## C-axis product of resistivity and mean free path of crystals of two elements: search for a target value

Calculations with r2SCAN in VASP 6.6.1 determine the c-axis product of resistivity and mean free path of 14 crystals of two elements, one at a time, until one comes to 5.0 ×10⁻¹⁶ Ω m², within 0.8 ×10⁻¹⁶ Ω m².

Earlier calculations provide the volume per atom of all candidates. They are listed here.

```
candidate        volume per atom (Å³)
ReB2 (P6_3/mmc)                 9.112
MoB2 (P6/mmm)                   8.745
YSi2 (I4/mmm)                  22.032
TaPt2 (I4/mmm)                 16.203
AlNi (P4/mmm)                  11.720
TiH2 (I4/mmm)                   7.119
AuPt (P4/mmm)                  16.368
TiAl2 (I4/mmm)                 15.961
LaRu2 (P6/mmm)                 22.781
RuRe (WC type)                 14.077
TiGe (P6_3/mmc)                21.387
Ti2N (rutile)                  12.329
In2Co (P4/mmm)                 19.224
NbRu2 (I4/mmm)                 15.149
```

Earlier data on crystals of two elements show that the c-axis product of resistivity and mean free path is mostly larger where the volume per atom is larger. This holds for crystals of two elements and directs the search.

A first calculation for TiAl2 yields 15.3 ×10⁻¹⁶ Ω m². The target lies below this value, so MoB2, at a smaller volume per atom of 8.745 Å³, is calculated next: 4.6 ×10⁻¹⁶ Ω m². This crystal meets the target of 5.0 ×10⁻¹⁶ Ω m², so the search stops here.